### A target volume per atom sought across crystals of two elements

This record addresses the following question: which of 10 crystals of two elements has a volume per atom of 14.69 Å³, within 0.70 Å³? The volume per atom is calculated for one candidate at a time with AM05 in VASP.

The mean atomic mass of each candidate is already known and is listed below.

```
candidate     structure  mean atomic mass (u)
NaBr          rock salt                    51
Al3Co        Cu3Au type                    35
Al3Cu              Cmmm                    36
FePd             P4/mmm                    81
Mg3Sb2            P-3m1                    63
Si3N4              P31c                    20
WMo           CsCl type                   140
V3B2             P4/mbm                    35
TaAl2            P6_222                    78
Mg2Pb      antifluorite                    85
```

The choice of candidate is guided by earlier results for crystals of two elements: where the mean atomic mass is higher, the volume per atom is mostly larger as well.

The search starts with V3B2, which gives 9.62 Å³.

Too low, so the search moves to a higher mean atomic mass. Mg3Sb2, with 63 u, gives 25.89 Å³.

A straight line through the last two results puts the target at a mean atomic mass of about 44 u. Of the remaining candidates, NaBr comes nearest (51 u) and gives 26.99 Å³.

Against the guiding tendency, the value for NaBr is further from the target. The search continues, taking this into account, since the mean atomic mass is not decisive on its own. As the result exceeds the target, the next candidate should have a lower mean atomic mass. Al3Cu, with 36 u, yields 14.69 Å³.

The result is close enough to 14.69 Å³, so this is the crystal that was looked for. The search took four runs.